## Searching crystals that contain hafnium for a chosen maximum zone-centre phonon frequency without LO shift

Here we look for a crystal with a maximum zone-centre phonon frequency without LO shift of 389.8 cm⁻¹, within 20.0 cm⁻¹, among 9 crystals that contain hafnium. One candidate at a time is calculated with PBEsol using the unnamed code.

Here is the volume per atom of every candidate, taken from earlier calculations:

```
candidate	structure	volume per atom (Å³)
Lu2MgHfO6	R3	12.320
Hf2AlCu	P4/mmm	17.147
HfTiGa2As2	C2	16.459
ZrHf3O8	P-42m	10.988
HfP	P6_3/mmc	17.515
HfVN2	R3m	12.511
BaLa2HfO6	P4/mmm	16.766
KLaHf2O6	Amm2	13.754
HfTaN	P4/nmm	14.168
```

Earlier results for crystals that contain hafnium show that those with a larger volume per atom mostly have a lower maximum zone-centre phonon frequency without LO shift. We can use this to guide the choice.

First on the list is HfTaN, which gives a maximum zone-centre phonon frequency without LO shift of 523.5 cm⁻¹. The value lies above the target. A crystal with a larger volume per atom is therefore next: BaLa2HfO6, whose volume per atom is 16.766 Å³. It gives 612.7 cm⁻¹. The result for BaLa2HfO6 moved away from the target, against the rule of thumb. So volume per atom is not all that counts, and the search continues. Because the result is too high, we choose HfP, whose volume per atom of 17.515 Å³ is larger. Its result is 391.8 cm⁻¹. This crystal matches the target, which ends the search after three runs.